## Al5Ni2CuRu2 (P2/m): locating a target mean nearest-neighbour distance as a function of strain along [001] under uniaxial stress

This search addresses the strain along [001] under uniaxial stress at which Al5Ni2CuRu2 (P2/m) attains a mean nearest-neighbour distance of 2.495 Å (tolerance 0.001 Å), using VASP at the PBEsol level. No settings other than -2.4, -1.2, 0, +1.2 and +2.4 % were available for the calculations.

An initial run at +1.2 % yields 2.518 Å. The value obtained so far was too high. Since stretching a crystal usually moves its atoms apart, the search was moved to 0 %, where 2.511 Å was obtained.

From a straight line through the two most recent results, the target is expected at about -2.7 %. At -2.4 %, the nearest available setting, 2.494 Å is obtained. With this value, the target of 2.495 Å is reached within the tolerance after three runs, and the search was stopped.